Among 9 crystals of space group P-6m2 that contain selenium, a crystal with a density of states near the Fermi level of 0.57 states/eV per atom, within 0.01 states/eV per atom, is sought. Each candidate is calculated in turn with PBE using the unnamed plane-wave code.

Earlier calculations give the following values of volume per atom for the candidates.

| candidate | volume per atom (Å³) |
|---|---|
| Al4AsPSe3 | 22.16 |
| Ti2SeS | 16.02 |
| Co2SeS | 13.55 |
| Nb2SeS | 16.76 |
| Cu2SeS | 16.10 |
| Cu2TeSe | 19.07 |
| Ni2SeS | 14.46 |
| Cu2SeO | 13.19 |
| Ni2TeSe | 17.09 |

In earlier results for crystals of space group P-6m2 that contain selenium, the density of states near the Fermi level is mostly lower when the volume per atom is larger. This relation is used to select the next candidate.

Candidate 1 is Cu2SeS, and the result is 0.72 states/eV per atom.

The value lies above the target, so Cu2TeSe, whose volume per atom is larger at 19.07 Å³, is calculated next. It gives 0.57 states/eV per atom.

This lies inside the tolerance, which identifies this crystal as the one sought.